### Looking through crystals that contain barium for a target formation energy

Using PBE in VASP, we search 13 crystals that contain barium for one with a formation energy of -2.44 eV/atom, allowing a deviation of 0.09 eV/atom. Candidates are calculated one at a time.

The volume per atom of each candidate is known from earlier calculations and is listed below.

| candidate | structure | volume per atom (Å³) |
|---|---|---|
| BaNbCrPbO6 | F-43m | 13.1 |
| Ba2LaNbO6 | P4/mmm | 17.0 |
| Ba8Pb2AsP | Amm2 | 42.7 |
| Ba2NbCoO6 | P4/mmm | 13.7 |
| BaMoGeO6 | P312 | 15.0 |
| Ba2ZrO4 | I4/mmm | 17.4 |
| Ba2SnPbS4 | P2_1 | 31.2 |
| Ba3ZrSn2O9 | P-3m1 | 14.8 |
| BaNa3Sr2P3 | Amm2 | 26.8 |
| Ba2ClOF | Cmme | 27.3 |
| BaSr2PbO | P4/mmm | 30.4 |
| BaNi2Ge2 | I4/mmm | 20.8 |
| BaHfBiSb | R3m | 33.6 |

In earlier results for crystals that contain barium, the volume per atom and the formation energy mostly rise together, so a larger volume per atom points to a higher formation energy. This guides the choice.

1. A first calculation for BaNi2Ge2 gives -0.46 eV/atom.
2. Since the result is above the target, we look for a smaller volume per atom. Ba2NbCoO6, at 13.7 Å³, gives -2.39 eV/atom.

With a result this close to -2.44 eV/atom, this crystal is the answer, found after two runs.